### Screening crystals that contain zinc by minimum direct gap

Among 10 crystals that contain zinc, I search for a minimum direct gap of 0.504 eV within 0.100 eV, using rev-vdW-DF2 in VASP for one candidate after another. The crystal structures had been relaxed with PBE before these calculations. The mean atomic mass of each candidate is already known and is listed below.

| candidate | mean atomic mass (u) |
|---|---|
| MgZnPbS3 (Imm2) | 65.5 |
| ZnCd2Te3 (P3m1) | 112.2 |
| Zn2SeS (R3m) | 60.4 |
| ZnTe (wurtzite) | 96.5 |
| ZnAs (Pbca) | 70.2 |
| MgZnF4 (I4_1/amd) | 27.6 |
| ZnSiN2 (Pna2_1) | 30.4 |
| ZnSiN2 (R-3m) | 30.4 |
| ZnGeN2 (Pna2_1) | 41.5 |
| Ba3Nb2ZnO9 (P-3m1) | 53.8 |

Among crystals that contain zinc, those with a higher mean atomic mass have mostly shown a smaller minimum direct gap in earlier results. I relied on this when selecting candidates. For ZnSiN2 (R-3m), the first candidate, I get 2.639 eV. Since the value is above the target, I choose ZnAs, whose mean atomic mass is higher at 70.2 u. Its result is 0.565 eV. This is the crystal I was looking for.